Our aim is to find the pressure at which ScInO3 (R32) has a minimum direct gap of 3.27 eV, within 0.01 eV. To this end we carry out a series of LDA calculations in VASP 6.6.1. The crystal structures used here had been relaxed beforehand with PBEsol. The calculations, however, can be carried out only at 0, 2, 4, 6 and 8 GPa, so any answer has to come from among these settings.

The first run, at 0 GPa, gives 3.10 eV. The first run was made at one end of the range of settings, and its value came out too low. Only settings on one side of it are left to try, so we turn next to 4 GPa, which gives 3.19 eV. By a linear estimate from the last two runs, the target should lie at about 7.6 GPa. The run at 8 GPa, the nearest setting available, gives 3.27 eV. This meets the target of 3.27 eV within the tolerance, which brings the search to an end.

To summarise the procedure, the table lists every run described so far, in the sequence in which it was performed.

```
pressure (GPa)  minimum direct gap (eV)
0                                  3.10
4                                  3.19
8                                  3.27
```